### Selecting a candidate by longitudinal speed of sound from crystals of space group Pm

Using the unnamed code with r2SCAN, 12 crystals of space group Pm are screened one at a time for a longitudinal speed of sound of 5.656 km/s, within 0.200 km/s.

Known values of the mean nearest-neighbour distance, from earlier calculations, are as follows.

| candidate | mean nearest-neighbour distance (Å) |
|---|---|
| Al4As3P | 2.417 |
| Sc3AlN4 | 2.031 |
| SiGe2SnO8 | 1.859 |
| AlInBiAs | 2.606 |
| Pd3PtSi4 | 2.429 |
| Y3AlN4 | 2.087 |
| Si7Pb | 2.385 |
| BaNa4SrCd2Sb4 | 3.119 |
| NiPt3Si4 | 2.370 |
| Al2In2As3P | 2.473 |
| Si7C | 2.137 |
| InCuSeS | 2.379 |

Within crystals of space group Pm, the mean nearest-neighbour distance and the longitudinal speed of sound have tended to move in opposite directions: those with a larger mean nearest-neighbour distance mostly have a lower longitudinal speed of sound. This informs the choice. Starting with Si7Pb gives a longitudinal speed of sound of 6.321 km/s. With the result too high, the search moves to Pd3PtSi4, whose mean nearest-neighbour distance is 2.429 Å, a larger value. It yields 5.527 km/s. Since this crystal fits, the search stops after two runs.